We search 14 films with (11-20) faces for one with a minimum direct gap of 6.5 eV, within 0.1 eV, and calculate each candidate in turn with r2SCAN in GPAW 26.7.0. Earlier calculations give the mean nearest-neighbour distance for every candidate, as the following table shows.

```
candidate        crystal structure    film  mean nearest-neighbour distance (Å)
GaAlAs2(11-20)                P3m1  12.0 Å                                 2.43
AlGa2As3(11-20)               P3m1  10.0 Å                                 2.44
CdHgTeS(11-20)                P3m1   6.6 Å                                 2.56
ScCuTe2(11-20)                P3m1   6.4 Å                                 2.63
MgPbTeSe(11-20)                R3m   4.3 Å                                 2.68
GaInAs2(11-20)                 R3m   8.3 Å                                 2.49
InN(11-20)                wurtzite   3.6 Å                                 2.05
NaBeAs(11-20)             P6_3/mmc   9.6 Å                                 2.39
GeTe(11-20)                    R3m   4.2 Å                                 2.77
Cs2O(11-20)                   R-3m  10.3 Å                                 2.71
AlTlAsP(11-20)                P3m1  10.3 Å                                 2.45
Cd2PCl(11-20)                 P3m1   8.6 Å                                 2.50
CsAsF6(11-20)                  R-3  11.1 Å                                 1.92
Li2S(11-20)               P6_3/mmc   5.8 Å                                 2.31
```

For films with (11-20) faces, earlier results link a larger mean nearest-neighbour distance to a smaller minimum direct gap in most cases, and we pick candidates accordingly.

We begin with Li2S(11-20) and obtain a minimum direct gap of 3.5 eV. Too low, so we pick CsAsF6(11-20), with a smaller mean nearest-neighbour distance of 1.92 Å, and get 6.5 eV. This crystal matches the target of 6.5 eV, and the search ends.